**Which biaxial strain in the (110) plane gives C (diamond) the wanted in-plane stress**

I search for the biaxial strain in the (110) plane at which the in-plane stress of C (diamond) comes to 28.536 GPa, accepting a deviation of 3.000 GPa. Each run is a GFN1-xTB calculation in tblite 0.8.0. The settings available to me are -3, -1.5, +1.5 and +3 %, and nothing in between.

Starting at +3 %, I get 37.072 GPa. With the value too high, I use the fact that more stretching needs more tensile stress and pick −1.5 % next. This gives −21.848 GPa. The target lies between the results at −1.5 % and +3 %, so I try +1.5 %, which lies between them. It gives 19.593 GPa. No setting meets the tolerance. +1.5 % and +3 % are neighbours and bracket the target of 28.536 GPa, yet both miss it. I take +3 % as the closest, with 37.072 GPa, and note that linear interpolation puts the target at about +2.3 %.